Screening of crystals of space group P6_3mc for a target bulk modulus

The task is to find which of 10 crystals of space group P6_3mc has a bulk modulus of 118 GPa, within 6 GPa. Single-candidate runs with SevenNet-0 in SevenNet are used. The formation energy of each candidate, known from earlier calculations, is listed below.

| candidate | formation energy (eV/atom) |
|---|---|
| NbSiC2 | -0.064 |
| LiRuN | -0.130 |
| YNbInC | -0.459 |
| SiC | -0.279 |
| MnFe4W | -0.045 |
| ZrHfMn4 | -0.238 |
| ErNbInC | -0.495 |
| NbMnFe4 | -0.098 |
| Zn2CuO3 | -1.109 |
| CaAlAsO | -1.812 |

Among crystals of space group P6_3mc, a higher formation energy mostly goes with a higher bulk modulus, according to earlier results. The choice of the next candidate follows this trend.

First, ZrHfMn4 is calculated, giving 170 GPa. Too high. Moving to a lower formation energy, ErNbInC (-0.495 eV/atom) is calculated next and gives 116 GPa. This crystal satisfies the tolerance for the target value 118 GPa, which ends the search after two runs.